The question was which of 10 crystals that contain iron had a net spin moment per atom of 0.139 μB, within 0.030 μB. We calculated the net spin moment per atom one candidate at a time, with PBE in VASP.

Here is the volume per atom for each candidate, as known from earlier calculations.

| candidate | volume per atom (Å³) |
|---|---|
| Nb2FeCoS2 (Pm) | 15.0 |
| TaFePb2S6 (Fm-3m) | 21.8 |
| SrFe2AuGe (P4/nmm) | 19.2 |
| Ca2Fe5B4 (Fmmm) | 11.9 |
| Nb2V2Fe2Sn5 (Ibam) | 18.1 |
| CaFe4Sb12 (Im-3) | 22.9 |
| Zr2Cr3Fe (Amm2) | 14.8 |
| Zr6Fe16Si7 (Fm-3m) | 12.9 |
| Fe6NiCu (P4/mmm) | 11.7 |
| Sr2Fe3Au6 (R-3c) | 20.4 |

The choice was guided by earlier results for crystals that contain iron, where those with a larger volume per atom mostly had a smaller net spin moment per atom. Our first calculation was for Nb2V2Fe2Sn5 and gave a net spin moment per atom of 0.660 μB. Since the result was above the target, we moved to a larger volume per atom and took TaFePb2S6 (21.8 Å³), which gave 0.431 μB. That was too high, so the next crystal had a larger volume per atom. It was CaFe4Sb12, with 22.9 Å³, and it gave 0.116 μB. That result met the target, and we were done after three runs.